### Searching films with (11-20) faces for a target surface energy

Target: a surface energy of 0.817 J/m² ± 0.040 J/m², among 14 films with (11-20) faces. Each surface energy is calculated individually with PET-OMat-S in UPET 0.3.1. For each candidate, the mean nearest-neighbour distance is already known from previous calculations:

| candidate | crystal structure | film | mean nearest-neighbour distance (Å) |
|---|---|---|---|
| Cs2PtC2(11-20) | P-3m1 | 11.5 Å | 2.1762 |
| Si3GeSn2C4(11-20) | P3m1 | 5.2 Å | 1.9591 |
| Pb2TeSe(11-20) | R-3m | 4.5 Å | 2.9160 |
| Li3GaIn(11-20) | R3m | 6.9 Å | 2.7268 |
| ZnTe(11-20) | P6_422 | 9.2 Å | 2.6403 |
| MgCdS2(11-20) | P3m1 | 8.2 Å | 2.4393 |
| ZnSiCS(11-20) | R3m | 4.9 Å | 1.9545 |
| Si2Ge3C3(11-20) | P3m1 | 6.6 Å | 1.9166 |
| NaCoO2(11-20) | R-3m | 8.7 Å | 2.0080 |
| RbLaO2(11-20) | R-3m | 5.6 Å | 2.4780 |
| NaCuAs(11-20) | P6_3/mmc | 4.1 Å | 2.4948 |
| LiAlO2(11-20) | R-3m | 7.0 Å | 1.8794 |
| Ga3Sb2As(11-20) | P3m1 | 8.5 Å | 2.5763 |
| CdZnS2(11-20) | R3m | 3.9 Å | 2.3285 |

Previous results for films with (11-20) faces show mean nearest-neighbour distance and surface energy moving in opposite directions in most cases, with a larger mean nearest-neighbour distance usually paired with a lower surface energy. This guides the selection.

Starting with Pb2TeSe(11-20), we obtain a surface energy of 0.167 J/m².

Since the value is too low, we choose RbLaO2(11-20), whose mean nearest-neighbour distance is smaller at 2.4780 Å. The result is 0.812 J/m².

It is the crystal that was looked for, found after two runs.